**Finding a crystal with a chosen effective electron mass among crystals that contain lead**

One at a time, candidates from 11 crystals that contain lead are calculated with PW91 in VASP, until one shows an effective electron mass of 0.77 mₑ within 0.03 mₑ. All structures used here had previously been relaxed with PBEsol.

The following values of band gap come from earlier calculations on the candidates.

\begin{tabular}{lrr}
\hline
candidate & structure & band gap (eV) \\
\hline
PbSO4 & Pmn2\_1 & 4.157 \\
Pb3TeSeS & P3m1 & 0.388 \\
Si9GePb2C12 & P3m1 & 1.853 \\
SrHf2PbS6 & Amm2 & 1.009 \\
Pb8Te4SeS3 & R-3m & 0.458 \\
SrHf2PbO6 & Amm2 & 3.477 \\
SiSnPb2O6 & R-3 & 1.500 \\
CaPbF4 & R-3m & 4.606 \\
Si9Ge2PbC12 & P3m1 & 1.646 \\
Cs2Pb2BrCl5 & Cmmm & 1.982 \\
Pb8Te4Se3S & R-3m & 0.413 \\
\hline
\end{tabular}

The choice is guided by a trend seen in earlier results for crystals that contain lead: those with a larger band gap mostly show a larger effective electron mass. The first candidate is Si9Ge2PbC12, with an effective electron mass of 0.45 mₑ. To bring the value up, a crystal with a larger band gap is chosen: SrHf2PbO6, at 3.477 eV. It gives 0.77 mₑ. This crystal is the one that was looked for, so the search ends after two runs.